We search 10 crystals of space group P1 for a shear modulus of 62.51 GPa, within 3.00 GPa, calculating one candidate at a time with SevenNet-l3i5 in SevenNet.

Previous calculations supply the following values of volume per atom:

| candidate | volume per atom (Å³) |
|---|---|
| SiGe2CN4O2 | 11.46 |
| Mg2Zn4CdSnO8 | 13.62 |
| Ni4SbAsP2S4 | 15.28 |
| Cd4SiGe3As4P4 | 24.39 |
| La2YScBe4O10 | 11.05 |
| AlAgTeS | 26.28 |
| ZrTiSi2N4O2 | 14.93 |
| SiGe3N4O2 | 13.63 |
| Zr3HfO8 | 12.10 |
| Al3Ga5Te2Se2S4 | 27.07 |

Among crystals of space group P1, a larger volume per atom has mostly gone with a lower shear modulus in earlier results, and the search uses this.

First comes AlAgTeS, whose shear modulus is 14.84 GPa. Since the value falls short of the target, ZrTiSi2N4O2 follows, with a smaller volume per atom of 14.93 Å³. It yields 39.36 GPa. To raise the result, we choose La2YScBe4O10, whose volume per atom of 11.05 Å³ is smaller. The calculation gives 62.69 GPa. Its value matches the target of 62.51 GPa within the tolerance, so this is the crystal the search looked for.